I sought, among 12 crystals that contain barium, a crystal with a maximum zone-centre phonon frequency without LO shift of 690 cm⁻¹ within 20 cm⁻¹. The maximum zone-centre phonon frequency without LO shift was computed with PET-MAD-S 1.6+D3(BJ) in UPET, one candidate at a time. The table below gives the volume per atom for each candidate, as obtained in earlier calculations.

| candidate | structure | volume per atom (Å³) |
|---|---|---|
| BaCd2SeC | P3m1 | 23.35 |
| BaCdCl2F2 | R-3m | 24.08 |
| Ba2ZrTiO6 | Amm2 | 13.91 |
| Ba2SnPbH8 | P4mm | 15.33 |
| Ba2SnPbO6 | Fm-3m | 14.87 |
| BaO | rock salt | 21.02 |
| Ba2YNbO6 | Fm-3m | 14.99 |
| Ba2SnPbCl8 | P4mm | 28.20 |
| BaSr3F8 | R-3m | 16.93 |
| Ba3CaCl8 | Pm-3m | 30.37 |
| BaZnCl2F2 | R-3m | 23.15 |
| BaZrO3 | cubic perovskite | 14.72 |

For crystals that contain barium, previous results indicate that the maximum zone-centre phonon frequency without LO shift is mostly lower when the volume per atom is larger. This tells me which candidate to take next.

1. The first candidate is Ba3CaCl8, with a maximum zone-centre phonon frequency without LO shift of 211 cm⁻¹.
2. This is too low, so I turned to a crystal with a smaller volume per atom: BaO, whose volume per atom is 21.02 Å³. It gives 125 cm⁻¹.
3. Against the tendency I had assumed, BaO moves the value away from the target. This shows that the volume per atom does not determine everything. The search continues. As the value is too low, I went on to Ba2ZrTiO6, whose volume per atom of 13.91 Å³ is smaller. The calculation gives 703 cm⁻¹.

That matches the target of 690 cm⁻¹, and the search among the crystals is complete.